### Identifying a crystal with a given band gap among crystals of space group P3m1 that contain selenium

For 9 crystals of space group P3m1 that contain selenium, the band gap is computed candidate by candidate with revPBE in GPAW until one reaches 0.94 eV within 0.06 eV. Structural relaxation was performed with PBE before the property calculations. The following table lists the known mean atomic mass of each candidate.

```
candidate   mean atomic mass (u)
Mg3Cd3Se5S                  69.8
Mg3Se2S                     43.8
Hg2TeSe                    151.9
Zn2Cd2SeS3                  66.3
CdHg2Te2Se                 141.3
InAuSe2                    117.4
Cd2Hg2SeS3                 100.1
MgCdSeS                     61.9
Cd3Hg3Se5S                 113.8
```

Candidates are ordered using a trend found earlier for crystals of space group P3m1 that contain selenium, in which a higher mean atomic mass mostly goes with a smaller band gap.

Initial candidate: Cd2Hg2SeS3, with 0.00 eV. The result is too low. Next is a crystal with a lower mean atomic mass: MgCdSeS, with 61.9 u. It gives 1.42 eV. From a linear fit to the last two results, the target corresponds to a mean atomic mass near 74.8 u. Mg3Cd3Se5S, at 69.8 u, is calculated next: 1.22 eV. Over three runs, the search yields no match. A mean atomic mass between 69.8 u and 100.1 u is indicated for the sought crystal by the data obtained and by the search rule. Among the untried candidates, none lies within these bounds. Mg3Cd3Se5S gives the closest result, 1.22 eV.